### Finding the biaxial strain in the (10-10) plane that gives Ti2MnNiO6 (R3) a target density

This section finds the biaxial strain in the (10-10) plane that gives Ti2MnNiO6 (R3) a density of 4.976 g/cm³. The tolerance is 0.008 g/cm³. PBE calculations in the unnamed code are used. Runs are possible only at -3, -2, -1 and 0 %.

First run: -1 %, giving 4.872 g/cm³. The last result is too low, and stretching a crystal usually lowers its density. The next setting is -2 %. It yields 4.925 g/cm³. Drawing a straight line through the last two results gives about -3.0 %. At -3 %, the nearest setting, the result is 4.977 g/cm³. This value is within the tolerance of the target. The search took three runs in total.